Search among crystals of space group P-6m2 for a chosen Fermi velocity

The target is a Fermi velocity of 5.03 ×10⁵ m/s, with a tolerance of 0.10 ×10⁵ m/s. The candidates are 14 crystals of space group P-6m2. The Fermi velocity comes from SCAN calculations in VASP, one crystal at a time. The crystal structures had been relaxed with PBEsol before these calculations. The mean atomic mass is available for all candidates before the search. The list follows.

\begin{tabular}{lr}
\hline
candidate & mean atomic mass (u) \\
\hline
HfWN2 & 97.6 \\
CrWN2 & 66.0 \\
Fe2CoNi & 57.3 \\
MgNiAsCl & 48.3 \\
WMoN2 & 77.0 \\
HfNbN2 & 74.9 \\
ZrMoC2 & 52.8 \\
ZrWC2 & 74.8 \\
ZrMoN2 & 53.8 \\
CoNiRu2 & 79.9 \\
HfTaN2 & 96.9 \\
In2CoCu & 88.0 \\
CoRu3 & 90.5 \\
TaWN2 & 98.2 \\
\hline
\end{tabular}

Within crystals of space group P-6m2, the Fermi velocity is mostly higher where the mean atomic mass is higher. Earlier results show this trend. It guides which candidate comes next. The first run is for In2CoCu. Its Fermi velocity is 4.67 ×10⁵ m/s. Too low. CoRu3 is chosen next for its higher mean atomic mass of 90.5 u. The result is 5.08 ×10⁵ m/s. This crystal is the one sought. The search ends.